A screen of crystals that contain lanthanum by formation energy

Here the question is which of 8 crystals that contain lanthanum gives a formation energy of −2.232 eV/atom. A deviation of 0.100 eV/atom is allowed. The formation energy is calculated candidate by candidate, using PBEsol in VASP.

Earlier calculations give the volume per atom of each candidate. The table lists them.

| candidate | volume per atom (Å³) |
|---|---|
| LaAlTe3 (I-4m2) | 36.10 |
| RbLi4La (P6/mmm) | 34.86 |
| La2ScAlSe6 (P4/mmm) | 24.45 |
| LaRhSi3 (I4mm) | 17.61 |
| La2ScAlO6 (Fm-3m) | 11.79 |
| LaGdNi4 (F-43m) | 15.29 |
| Li3LaMn2 (P6/mmm) | 18.68 |
| LaAlO3 (P-3m1) | 12.47 |

For crystals that contain lanthanum, earlier results link two properties. When the volume per atom is larger, the formation energy is mostly higher. The search follows this trend.

The first candidate is LaGdNi4. Its formation energy comes out at −0.379 eV/atom. Too high. The next candidate needs a smaller volume per atom. That is La2ScAlO6, at 11.79 Å³. Its result is −3.471 eV/atom. A straight line through the last two results puts the target at a volume per atom of about 13.19 Å³. Among the crystals left, LaAlO3 comes nearest, at 12.47 Å³. It gives −2.792 eV/atom. Consider where the search now stands. Judging by the results and the search rule, the wanted volume per atom lies between 12.47 Å³ and 15.29 Å³. Every candidate still untried falls outside this interval. The best result so far is that of LaAlO3. It reached −2.792 eV/atom. The search therefore closes without a match.